Of 10 crystals that contain cadmium, the aim was to identify one with a transverse speed of sound of 2.953 km/s, to within 0.050 km/s. The transverse speed of sound was obtained with SevenNet-0 in SevenNet 0.13.0, candidate by candidate. Earlier calculations had provided the mean nearest-neighbour distance for every candidate. These values are given in the following table.

```
candidate       structure  mean nearest-neighbour distance (Å)
Cd3Pb3Te3Se2S          Cm                                2.944
ZnCd3Te3Se            R3m                                2.668
CdCo2Si            P4/mmm                                2.449
MgCdSeS              P3m1                                2.559
MgZn2CdSe4             Cm                                2.527
AlInCdO4              R3m                                2.018
ZnCd6Hg3Te8Se2         C2                                2.782
Cd2Pb3Se5            C2/m                                2.881
Ba3CdSb2O9          P-3m1                                2.212
Cd7Te4Se2S             Cm                                2.712
```

In selecting candidates, I relied on the trend found earlier for crystals that contain cadmium: those with a larger mean nearest-neighbour distance mostly showed a lower transverse speed of sound.

For the first candidate, Cd2Pb3Se5, the calculation gave a transverse speed of sound of 1.667 km/s.

As the result lay below the target, Ba3CdSb2O9 was taken next for its smaller mean nearest-neighbour distance of 2.212 Å, and it gave 2.972 km/s.

With this result the crystal being looked for had been found, after two runs.